Sought: the biaxial strain in the (010) plane that gives Si3Ge3N8 (C2) a density of 4.57 g/cm³, within 0.01 g/cm³. All runs were made with SevenNet-l3i5 in SevenNet. No settings other than -1.2, 0, +1.2 and +2.4 % were considered in the calculations.

A first run is made at 0 %. It gives 4.62 g/cm³. The next run used +1.2 %, which gave 4.57 g/cm³. This setting was chosen on the side indicated by physics, since stretching a crystal usually lowers its density and the preceding value was too high. The target 4.57 g/cm³ is thereby reached within the tolerance, and no further runs were made.